Adjustment of pressure to reach a target lattice parameter c in Sr2HfTiO6 (P4/mmm)

The aim is to determine at which pressure the lattice parameter c of Sr2HfTiO6 (P4/mmm) reaches 4.023 Å, within 0.004 Å. This is addressed with calculations at the MACE-MPA-0 level in MACE. Calculations are available only at 0, 3, 6, 9 and 12 GPa.

A first calculation at 3 GPa yields 4.043 Å. Because pressure usually shortens the lattice parameters, a value that is too high points to 9 GPa as the next setting. This run gives 4.001 Å. A straight line through the two most recent results suggests the target near 5.9 GPa. The closest available setting is at 6 GPa, and there the value is 4.021 Å. This lies within the tolerance, and no further runs are required.